A crystal with a chosen ionisation energy among films that contain sodium

Using LDA in SIESTA 5.4.2, we calculate the ionisation energy of 11 films that contain sodium one after another until one reaches 6.736 eV within 0.100 eV. A relaxation with PBEsol provides the crystal structures used here. Earlier calculations report the band gap of all candidates, and the table below summarises these values.

```
candidate,crystal structure,film,band gap (eV)
NaBH4(001),P4_2/nmc,11.6 Å,5.90
NaNbO3(11-20),R3c,11.0 Å,2.43
Na2PS3(110),C2/m,5.6 Å,2.87
Na2CdSnTe4(100),I-42m,12.3 Å,0.72
NaLi5P2(11-20),P3m1,6.5 Å,0.93
K3Na2Cl5(100),Immm,8.3 Å,4.29
NaLiSb2Se4(010),Cm,11.5 Å,0.44
NaLi2H3(10-10),P-3m1,7.9 Å,2.32
Na2SO4(010),Fddd,12.2 Å,4.31
Na3LiS4(11-20),P-6m2,6.5 Å,1.08
NaLiS2(010),C2/m,11.4 Å,0.95
```

Among films that contain sodium, a larger band gap mostly goes with a higher ionisation energy in earlier results. We use this trend to choose the next candidate.

The search begins with Na2CdSnTe4(100), which yields 5.557 eV.

Being below the target, this points to a crystal with a larger band gap, and NaNbO3(11-20), at 2.43 eV, yields 6.667 eV.

The result identifies this crystal as the one sought.